For TiTaNbRu3 (Pmm2), we search for the pressure that brings the volume per atom to 15.697 Å³, accepting any result within 0.030 Å³. All runs use SevenNet-l3i5 in SevenNet. Runs are available at 0, 2, 4 and 8 GPa and at no other settings.

The search opens with a run at 0 GPa, which gives 15.785 Å³. The value obtained so far is too high. Since pressure lowers the volume per atom, the next run uses 2 GPa, which gives 15.629 Å³. The search ends without a match. The target of 15.697 Å³ falls between the results of 0 GPa and 2 GPa, which are adjacent among the available settings, yet neither comes within the tolerance. Of the two, 2 GPa is closer, at 15.629 Å³, and linear interpolation puts the target near 1.1 GPa.